# GaInAs2 (P3m1): determination of the thickness of a film with (11-20) faces required for a specified minimum direct gap

At what thickness of a film with (11-20) faces does GaInAs2 (P3m1) have a minimum direct gap of 1.12 eV, within 0.05 eV? This is determined by calculation, using PBE in GPAW. The settings that can be calculated are 4.2, 6.3, 8.4 and 10.5 Å. Values in between cannot be run.

At 10.5 Å the result is 0.83 eV. Starting from an extreme setting produced a value that is too low, so every remaining candidate lies on the opposite side. Running 6.3 Å next yields 1.26 eV. The results at 6.3 Å and 10.5 Å straddle the target. A run at 8.4 Å, in between, gives 1.13 eV. This is within tolerance of the target, so the search ends after three runs.

The runs described above are listed below in the order in which they were carried out.

```
thickness (Å)  minimum direct gap (eV)
10.5                              0.83
6.3                               1.26
8.4                               1.13
```